The task is to find, among 14 zinc-doped crystals, one with a maximum gap near the Fermi level of 1.13 eV to within 0.20 eV. Candidates are calculated one by one with r2SCAN in the unnamed code.

Earlier calculations give the change in volume per atom of every candidate, as set out in the following table.

| candidate | crystal structure | defect | change in volume (%) |
|---|---|---|---|
| TaInO4 | P2/c | Zn-doped, cell of 24 atoms | -1.48 |
| GaCuTe2 | I-42d | Zn-doped, cell of 40 atoms | 1.60 |
| TlS | I4/mcm | Zn-doped, cell of 32 atoms | -2.30 |
| PbTe | rock salt | Zn-doped, cell of 32 atoms | 0.60 |
| Si3N4 | P31c | Zn-doped, cell of 28 atoms | 2.62 |
| CuAgHgSiSe4 | I-4 | Zn-doped, cell of 32 atoms | -1.49 |
| ScAlIn2O6 | R3 | Zn-doped, cell of 40 atoms | 1.39 |
| In2CdO4 | spinel | Zn-doped, cell of 56 atoms | -0.88 |
| GeTe | R3m | Zn-doped, cell of 32 atoms | 0.81 |
| MgF2 | P4_2/mnm | Zn-doped, cell of 24 atoms | 0.82 |
| YScAlInO6 | R3 | Zn-doped, cell of 40 atoms | 1.61 |
| MgAg2SnTe4 | I-42m | Zn-doped, cell of 40 atoms | -0.90 |
| BaYCuS3 | Cmcm | Zn-doped, cell of 36 atoms | 0.52 |
| Ga3InAs4 | Amm2 | Zn-doped, cell of 32 atoms | -1.78 |

In earlier results for zinc-doped crystals, those with a larger change in volume per atom have mostly shown a larger maximum gap near the Fermi level. The search makes use of this. The first calculation, for Zn-doped BaYCuS3, yields 1.47 eV. The result exceeds the target. The next candidate is therefore Zn-doped In2CdO4, whose change in volume per atom is smaller at -0.88 %, and it yields 1.25 eV. After two runs, Zn-doped In2CdO4 gives 1.25 eV, which is within tolerance.